**Determination of the biaxial strain in the (001) plane at which Ti2CoNiGe2 (Pmn2_1) attains a specified volume per atom**

For Ti2CoNiGe2 (Pmn2_1), the biaxial strain in the (001) plane is to be found at which the volume per atom equals 14.3 Å³ within 0.1 Å³. Runs are made with PET-OMat-S in UPET 0.3.1. Only the settings -1.2, 0, +1.2 and +2.4 % can be used for runs.

A first calculation is made at 0 %, with the result 13.9 Å³.

So far the value is too low. It is known that stretching a crystal usually gives it more volume, and the search is therefore moved to +2.4 %, where 14.3 Å³ results.

The tolerance is met, and no further runs are needed. In all, two runs were made.